Task: among 13 crystals of space group P4/mmm, find one with a density of 9.3 g/cm³, within 0.4 g/cm³. Method: LDA. Program: VASP. One candidate per run.

Known mean atomic mass of the candidates:

```json
[
  {"candidate": "CdSnTeS", "mean atomic mass (u)": 97.7},
  {"candidate": "TiNbC2", "mean atomic mass (u)": 41.2},
  {"candidate": "Ru4SiGe", "mean atomic mass (u)": 84.2},
  {"candidate": "RuMo", "mean atomic mass (u)": 98.5},
  {"candidate": "TiMoN2", "mean atomic mass (u)": 43.0},
  {"candidate": "Cu3Ru", "mean atomic mass (u)": 72.9},
  {"candidate": "Pb2SeS", "mean atomic mass (u)": 131.4},
  {"candidate": "RhIr", "mean atomic mass (u)": 147.6},
  {"candidate": "MnIr", "mean atomic mass (u)": 123.6},
  {"candidate": "PtRu7", "mean atomic mass (u)": 112.8},
  {"candidate": "La2ScAlO6", "mean atomic mass (u)": 44.6},
  {"candidate": "FeCo2Cu", "mean atomic mass (u)": 59.3},
  {"candidate": "Ba6PtSnO2", "mean atomic mass (u)": 117.0}
]
```

Guide for the search: in earlier results for crystals of space group P4/mmm, the density is mostly higher where the mean atomic mass is higher. La2ScAlO6 is calculated first. The density is 6.4 g/cm³. This is too low. The next choice is Cu3Ru, whose mean atomic mass is higher, at 72.9 u. It gives 10.4 g/cm³. A linear estimate places the target near a mean atomic mass of 65.1 u. The next candidate is FeCo2Cu (59.3 u), the closest of those remaining, with a result of 9.5 g/cm³. The result is within the tolerance. This crystal is the answer. The search took three runs.